### Choice of the strain along [010] under uniaxial stress for a given mean nearest-neighbour distance of TaNbO4 (Pmmm)

At which strain along [010] under uniaxial stress does the mean nearest-neighbour distance of TaNbO4 (Pmmm) reach 2.0116 Å, within 0.0005 Å? We answer this with r2SCAN calculations in VASP 6.6.1. Runs are possible only at -0.5, 0, +0.5 and +1 %.

The search begins at 0 %, which gives 2.0048 Å. So far the value is too low. We know that stretching a crystal usually moves its atoms apart. The search therefore moves to +1 % and obtains 2.0114 Å. That is close enough to 2.0116 Å. No further runs are needed.